Which of the crystals that contain germanium reaches the wanted band gap

This section follows a search through 12 crystals that contain germanium for a band gap of 2.1 eV, with a tolerance of 0.1 eV, where each candidate was calculated in turn with vdW-DF-cx in VASP.

For each candidate, the volume per atom is already known from previous calculations and is shown below.

| candidate | structure | volume per atom (Å³) |
|---|---|---|
| NiPdGe2 | Pmn2_1 | 14.802 |
| MgGeO3 | Cmcm | 9.341 |
| GeSiC2 | P-4m2 | 11.323 |
| Si2GeSn3N8 | Cm | 11.159 |
| Si5Ge6Sn | Cm | 22.827 |
| Ti3MoGe2 | P-3m1 | 15.201 |
| TiGeSeO2 | Pmm2 | 15.689 |
| GeSnO3 | cubic perovskite | 12.975 |
| PdGe | Pnma | 16.102 |
| Ge5Sn3 | P3m1 | 27.747 |
| Si7Ge | Amm2 | 20.553 |
| SiGe5N8 | R-3m | 9.947 |

Since earlier results for crystals that contain germanium mostly pair a larger volume per atom with a smaller band gap, candidates were chosen with this in mind.

For GeSiC2, the first candidate, the calculated band gap is 1.4 eV. As the result falls short of the target, MgGeO3, with a smaller volume per atom of 9.341 Å³, is calculated next and gives 2.6 eV. The two most recent results, joined by a straight line, point to a volume per atom near 10.167 Å³, and SiGe5N8, with 9.947 Å³ the closest of those left, gives 2.1 eV. This is the crystal the search was looking for, so no further candidates were examined.